### Adjustment of the biaxial strain in the (001) plane for a chosen in-plane stress of GaP (zinc blende)

To find the biaxial strain in the (001) plane that gives GaP (zinc blende) an in-plane stress of 1.78 GPa within 0.20 GPa, I ran a series of MACE-MPA-0 calculations with MACE. I could run the calculations only at the following settings: -1.5, -0.75, +0.75 and +1.5 %.

The first run, at -1.5 %, gave -1.84 GPa. The last result was too low, and because more stretching needs more tensile stress, the following run used -0.75 %. It returned -0.91 GPa. A linear estimate from the last two results puts the target near +1.42 %. I used the closest available setting, +1.5 %, which gave 1.77 GPa. This falls within the tolerance, and the search was complete.